The band gap is calculated with PBE+D3(BJ) in SIESTA 5.4.2 for one candidate at a time, until one of 9 crystals that contain silicon gives 6.2 eV within 0.2 eV. From previous calculations, the mean nearest-neighbour distance is available for each candidate. These values are given below.

| candidate | structure | mean nearest-neighbour distance (Å) |
|---|---|---|
| Hg6Si2O7 | C2/m | 1.8799 |
| Si3P4 | P6_3/m | 2.2509 |
| SiO2 | I4_1/amd | 1.7703 |
| MgZnSiGeO6 | R3 | 1.8622 |
| SiO2 | Fd-3m | 1.6247 |
| Si8Ge3C3 | Cm | 2.0919 |
| CaZnSi2O6 | C2/c | 1.7475 |
| SiO2 | rutile | 1.7751 |
| SiO2 | fluorite | 1.9846 |

Among crystals that contain silicon, a larger mean nearest-neighbour distance has mostly been found together with a smaller band gap in earlier calculations, and the search is guided accordingly.

First, SiO2 (I4_1/amd) is calculated. Its band gap is 5.8 eV.

This is too low, so a crystal with a smaller mean nearest-neighbour distance is taken next: CaZnSi2O6, with 1.7475 Å. It gives 4.3 eV.

CaZnSi2O6 does not follow the rule of thumb, as its result moved away from the target. The mean nearest-neighbour distance thus does not account for everything, and the search is continued. Since the value is too low, SiO2 (Fd-3m) is calculated next for its smaller mean nearest-neighbour distance of 1.6247 Å. The result is 6.2 eV.

The search among the crystals ends here, since this one fulfils the condition.